The runs below seek the pressure at which LiAgSb2F12 (R-3m) has a volume per atom of 15.16 Å³, within 0.10 Å³. All of them were carried out with PBE in SIESTA 5.4.2. Calculations in this data set can be run only at 0, 2.5, 5, 7.5 and 10 GPa, and no intermediate settings are available.

Starting at 7.5 GPa, the value obtained is 15.54 Å³. The result up to here was too high. Given that pressure lowers the volume per atom, the appropriate next setting was 10 GPa, and it gave 15.09 Å³. The result falls within the tolerance around the target 15.16 Å³, which ended the search after two runs. By interpolation between the calculated points, the value would be exactly 15.16 Å³ at about 9.61 GPa.